Finding the strain along [001] under uniaxial stress at which NbRuW2O8 (Cmmm) reaches a target volume per atom

To find the strain along [001] under uniaxial stress that brings the volume per atom of NbRuW2O8 (Cmmm) to 11.083 Å³ (tolerance 0.009 Å³), we ran a series of PBEsol calculations in Quantum ESPRESSO. Within this study, runs can be made at 0, +1.5, +3 and +4.5 % and at no other setting.

A first calculation at 0 % results in 11.019 Å³. At this stage the result was too low. It is known that stretching a crystal usually gives it more volume, so +1.5 % was chosen next, giving 11.084 Å³. No further settings were tried, as this value falls within the tolerance. The search thus required two runs. Between the runs, interpolation places 11.083 Å³ at about +1.48 %.